The question is which of 13 crystals that contain hafnium has a density of states near the Fermi level of 0.231 states/eV per atom, within 0.010 states/eV per atom. The density of states near the Fermi level is calculated with r2SCAN in VASP 6.6.1, one candidate at a time. The candidates are listed below together with their known mean atomic masses.

```
candidate     structure  mean atomic mass (u)
Hf2ZnC         P6_3/mmc                   109
Zr2Hf3C5           C2/m                    78
HfTi2MoC4          P2/m                    52
Zr2HfMoN4          C2/m                    64
HfPt4Ge           P-6m2                   172
Hf2SiGe3             C2                   100
Hf2NbVC4           Pmmm                    69
HfSi               Cmmm                   103
HfMo2Si6           C222                    60
Hf2TiTaSi4         Pmmm                    87
HfTaN2            P-6m2                    97
HfTa2       cubic Laves                   180
HfTiCN              R3m                    63
```

Earlier results for crystals that contain hafnium show that those with a higher mean atomic mass mostly have a higher density of states near the Fermi level, and this trend guided the choice.

Starting with Hf2NbVC4, the calculation gives a density of states near the Fermi level of 0.374 states/eV per atom.

This is too high, so a crystal with a lower mean atomic mass is taken next: HfMo2Si6, with a mean atomic mass of 60 u. It gives 0.226 states/eV per atom.

This crystal is therefore the one that was sought, and the search ended there.